At what biaxial strain in the (0001) plane is the in-plane stress of TaSi2C3 (P3m1) equal to 4.026 GPa, within 0.400 GPa? We settle this with PET-OMat-S calculations in UPET. Only the settings -1, -0.5, +0.5 and +1 % can actually be computed here.

The first run, at +0.5 %, gives 2.187 GPa.
So far the result is too low. We know that more stretching needs more tensile stress. That points us to +1 %, and this run gives 4.210 GPa.
This lands close enough to 4.026 GPa, and we stop.
For exactly 4.026 GPa, interpolation between the runs gives about +0.955 %.